## Searching crystals of three elements for a target minimum direct gap

The aim is to find which of 9 crystals of three elements has a minimum direct gap of 3.6 eV to within 0.1 eV. Candidates are taken one at a time and calculated with LDA in CP2K 2026.2.

For every candidate we already know the mean atomic mass, as listed below.

| candidate | structure | mean atomic mass (u) |
|---|---|---|
| ScGaN2 | R-3m | 36 |
| Ga3AsP2 | Imm2 | 58 |
| Mg5Te4S | R3m | 66 |
| Zn2CdO3 | Cm | 49 |
| Mg3ZnO4 | P4/mmm | 25 |
| ZrTiO4 | P-4m2 | 34 |
| AlB3N4 | Amm2 | 14 |
| Ga3AlN4 | Cm | 37 |
| Ge2SiN4 | P2_1/m | 33 |

In crystals of three elements, as earlier results show, the minimum direct gap mostly decreases as the mean atomic mass becomes higher. This served as our guide in the search. The search begins with ScGaN2. Its minimum direct gap is 2.8 eV. The last result falls short, so we go to Ge2SiN4, where the mean atomic mass is lower (33 u). The calculation gives 3.6 eV. Since this crystal meets the target, we stop here.